## Selection of a crystal by transverse speed of sound among crystals that contain carbon

Among 9 crystals that contain carbon, one with a transverse speed of sound of 2.235 km/s (tolerance 0.050 km/s) is sought. Each candidate is calculated in turn at the PET-OMat-S level in UPET. Values of volume per atom for each candidate, from earlier calculations, are listed below.

| candidate | structure | volume per atom (Å³) |
|---|---|---|
| LaLuB4C4 | P4/m | 10.706 |
| Hf4CN3 | C2/m | 11.896 |
| LuNbC2 | R-3m | 12.730 |
| TaNb5C6 | Amm2 | 11.727 |
| Hf2TaNbWC5 | Cm | 11.555 |
| TiTaSiC | R3m | 13.597 |
| Ti4CN3 | I4/mmm | 9.763 |
| Zr3CN2 | P-3m1 | 12.469 |
| Cr2Cu2C | P4/mmm | 11.715 |

Earlier results show that transverse speeds of sound of crystals that contain carbon mostly fall as their volumes per atom rise. The choice of candidates follows this.

First run: Hf2TaNbWC5, with a transverse speed of sound of 3.733 km/s. Above target. Next is TiTaSiC, with a larger volume per atom (13.597 Å³). Result: 2.252 km/s. The result matches the target, which identifies this crystal as the one sought and ends the search.